The share of Pb replaced by Zn at which PbSe (rock salt) reaches a given density

The question here is what share of Pb replaced by Zn brings the density of PbSe (rock salt) to 6.388 g/cm³, within 0.080 g/cm³. Runs with r2SCAN in VASP 6.6.1 are used to find it. Calculations exist at 0, 25, 50, 75 and 100 %. Settings in between were not run.

Starting at 75 %, the calculation gives 6.906 g/cm³.

This is too high. With one run it is not yet clear which way to go, so a second run is made at 25 %. It gives 7.654 g/cm³.

Going in that direction made the result worse, so the run at 100 %, on the other side, comes next and gives 6.378 g/cm³.

That lies close enough to the target of 6.388 g/cm³, so no further runs are needed.

If one interpolates between the runs, a value of exactly 6.388 g/cm³ corresponds to about 99.5 %.

All runs from this section appear in the table that follows, listed in the order they were made.

| share replaced (%) | density (g/cm³) |
|---|---|
| 75 | 6.906 |
| 25 | 7.654 |
| 100 | 6.378 |